Among 10 crystals that contain erbium, the aim was a Debye temperature of 228 K to within 10 K. Each candidate was calculated in turn with PET-OMat-S in UPET. Below is the mean atomic mass of each candidate, which was known before the search.

<table>
<tr><th>candidate</th><th>structure</th><th>mean atomic mass (u)</th></tr>
<tr><td>ErZrC4</td><td>Pmmm</td><td>51</td></tr>
<tr><td>ErHfC4</td><td>Pmmm</td><td>66</td></tr>
<tr><td>ErYCdAg</td><td>F-43m</td><td>119</td></tr>
<tr><td>ErTiC4</td><td>Pmmm</td><td>44</td></tr>
<tr><td>ErY3Ni4Sb4</td><td>P-43m</td><td>96</td></tr>
<tr><td>ErYCdHg</td><td>F-43m</td><td>142</td></tr>
<tr><td>ErYZnCd</td><td>F-43m</td><td>108</td></tr>
<tr><td>ErScC4</td><td>Pmmm</td><td>43</td></tr>
<tr><td>ErZn</td><td>CsCl type</td><td>116</td></tr>
<tr><td>ErScGaAu</td><td>F-43m</td><td>120</td></tr>
</table>

For crystals that contain erbium, a higher mean atomic mass had mostly come with a lower Debye temperature in earlier results, so the search followed that trend.

1. The first candidate was ErZrC4, with a Debye temperature of 377 K.
2. The value exceeded the target, so we moved to a higher mean atomic mass and took ErY3Ni4Sb4 (96 u), which gave 336 K.
3. The result was above the target, so ErScGaAu came next, at a higher mean atomic mass of 120 u. It gave 182 K.
4. Following a straight line through the last two points to a mean atomic mass of about 113 u, we chose ErZn (116 u). The result was 229 K.

This was the crystal being looked for, and the search ended there.